This memo records a search for the biaxial strain in the (0001) plane at which WMo3Se3S5 (P3m1) reaches a density of 6.452 g/cm³, give or take 0.020 g/cm³. All runs use PBE+D3(BJ) in GPAW 26.7.0. For this check, calculations are possible at -1.6, -0.8, 0, +0.8 and +1.6 % only, and I cannot add intermediate settings.

Starting point: 0 %, with a result of 6.629 g/cm³. The value so far is too high. Since stretching a crystal usually lowers its density, I moved to +0.8 %, which gave 6.551 g/cm³.

From the last two runs, a linear estimate points to about +1.82 %, so I chose +1.6 % as the nearest available setting. It gives 6.466 g/cm³. That is within tolerance, so I stopped there.